Goal: among 9 crystals of the ReO3 type, find one whose density is 5.9 g/cm³, allowing 0.2 g/cm³ either way. We run PBE in VASP for one candidate at a time.

Known mean atomic mass of the candidates:

| candidate | mean atomic mass (u) |
|---|---|
| LiS3 | 25.78 |
| TaI3 | 140.41 |
| RuAs3 | 81.46 |
| CsGe3 | 87.70 |
| Hf3Cu | 149.75 |
| Cs3N | 103.18 |
| Ta3N | 139.21 |
| RhH3 | 26.48 |
| In3As | 104.85 |

The choice is guided by a trend seen in earlier results for crystals of the ReO3 type: the ones with a higher mean atomic mass mostly have a higher density. The first candidate is CsGe3, and its density comes out as 2.6 g/cm³. Since that falls short, we go for a higher mean atomic mass. Ta3N, with a mean atomic mass of 139.21 u, gives 12.5 g/cm³. From the last two results, a straight line suggests a mean atomic mass of about 104.87 u. Among the remaining crystals, In3As with 104.85 u is closest. It gives 3.7 g/cm³. After three runs, the search ends without a hit. The results and the search rule point to a mean atomic mass between 104.85 u and 139.21 u for the crystal we are after, and no candidate left on the list sits there. Closest result: In3As, with 3.7 g/cm³.